Target net spin moment per atom in films that contain iron

The search looks among 9 films that contain iron for one with a net spin moment per atom of 1.215 μB ± 0.080 μB. Candidates are calculated one by one with AM05 in SIESTA 5.4.2. The structures had been relaxed with PBEsol before these calculations.

The table below lists the density of states near the Fermi level of every candidate, taken from earlier calculations.

| candidate | crystal structure | film | DOS within 0.2 eV of the Fermi level (states/eV per atom) |
|---|---|---|---|
| FeNi3(111) | – | 8 Å, Ni at the surface | 0.8 |
| Fe2Ni3Pt3(111) | – | 8 Å, Pt at the surface | 0.8 |
| LaFeGe3(100) | I4mm | 6.5 Å | 0.8 |
| MnFeTe2(10-10) | P-3m1 | 14.1 Å | 0.8 |
| Fe3Ni2(100) | C2/m | 17.0 Å | 1.1 |
| Fe2Co(010) | Fmmm | 9.9 Å | 0.9 |
| FePt(110) | P4/mmm | 9.5 Å | 0.9 |
| Fe4Ni(100) | C2/m | 5.7 Å | 1.1 |
| VAlFeCo(110) | F-43m | 6.0 Å | 0.8 |

Within films that contain iron, earlier results link a higher density of states near the Fermi level to a larger net spin moment per atom in most cases. Candidates are chosen with this in mind. First, FePt(110) is calculated. Its net spin moment per atom is 1.695 μB. That is too high, so a crystal with a lower density of states near the Fermi level comes next: FeNi3(111), with a density of states near the Fermi level of 0.8 states/eV per atom. It gives 1.175 μB. With this result the crystal in question is found, after two runs.